This search covers 13 crystals that contain zinc. The aim is a formation energy of -0.7402 eV/atom, with a tolerance of 0.0700 eV/atom, and the formation energy is computed with SevenNet-l3i5 in SevenNet for one candidate at a time. Earlier calculations already give the volume per atom for every candidate. These values are collected here.

| candidate | volume per atom (Å³) |
|---|---|
| ZnAu2GeSe2S2 (Fmm2) | 23.891 |
| ZnSiN2 (R-3m) | 8.876 |
| MgZn7Se8 (Pm) | 24.138 |
| Zn2SeS (R3m) | 21.916 |
| Zn4TeSeS2 (Pm) | 23.390 |
| ZnCuF4 (Cmmm) | 11.885 |
| Zn3HgTeS3 (Cm) | 24.024 |
| Mg2Zn4CdSnO8 (P1) | 13.623 |
| MgZnGe2O6 (C2/c) | 11.649 |
| RbKZn2F6 (P4/mmm) | 14.355 |
| LiZn3SbO6 (R-3c) | 12.079 |
| ErZnPb (half-Heusler) | 24.443 |
| Zn4SiGe3As8 (C2) | 23.427 |

A useful guide comes from earlier results for crystals that contain zinc: where the volume per atom is larger, the formation energy is mostly higher as well. The first candidate is RbKZn2F6, and its formation energy comes out as -2.5915 eV/atom. That is too low, so the next candidate should have a larger volume per atom. We chose ErZnPb, whose volume per atom is 24.443 Å³, and it gives -0.3402 eV/atom. From a linear estimate through the last two points, the target corresponds to a volume per atom near 22.651 Å³. The closest candidate left is Zn2SeS, at 21.916 Å³, which yields -0.7561 eV/atom. This crystal meets the target within the tolerance, so no further candidates were needed after three runs.